Here we have 12 crystals that contain tin. We want one whose band gap is 1.1 eV, give or take 0.2 eV. The runs use HSE06 in VASP 6.6.1, one candidate at a time. The structures used here come from an earlier relaxation with PBE. We start from the mean atomic mass, which is known for all candidates:

```
candidate   structure  mean atomic mass (u)
Si2GeSn           R3m                  61.9
CaSc2SnO6          R3                  34.5
ZnSnO3            R3c                  46.4
Ti2Sn3O10    P4_2/mnm                  40.8
ZnSnO3            R-3                  46.4
K2SnAs2S6         P-3                  49.0
Hf2GeSnO8        Immm                  56.4
SnSe        NiAs type                  98.8
Ba3Zr2SnO9     P4/mmm                  57.1
GeSnO4           P2/c                  42.6
MgSn5As4        P-42m                  91.8
Zr2TiSnS8        C2/m                  50.5
```

Among crystals that contain tin, a higher mean atomic mass mostly goes with a smaller band gap. Earlier results show this. It guides our choice.

We begin with MgSn5As4 and obtain 0.0 eV. This is too low. So we pick a crystal with a lower mean atomic mass: Si2GeSn, with 61.9 u. It gives 0.4 eV. This lies below the target. So we move to a lower mean atomic mass. Zr2TiSnS8 has 50.5 u and gives 1.1 eV. With this crystal the search is complete.